# Density of ZrO2 (P4_2/nmc) as a function of pressure

We look for the pressure that gives ZrO2 (P4_2/nmc) a density of 6.07 g/cm³, to within 0.04 g/cm³. Each run is a PBE calculation in the unnamed plane-wave code. We may pick from -2, -1, 0, 0.9, 2.1, 4.5, 9, 15 and 30 GPa. No other setting can be run.

First try: 0 GPa. This gives 5.91 g/cm³.
Here the result is too low. It is known that pressure raises the density. Following this, we try 9 GPa. It yields 6.21 g/cm³.
Next comes a linear estimate. The last two runs point to about 4.80 GPa. At 4.5 GPa, the closest setting, the result is 6.07 g/cm³.
That is close enough to 6.07 g/cm³. The search stops after three runs.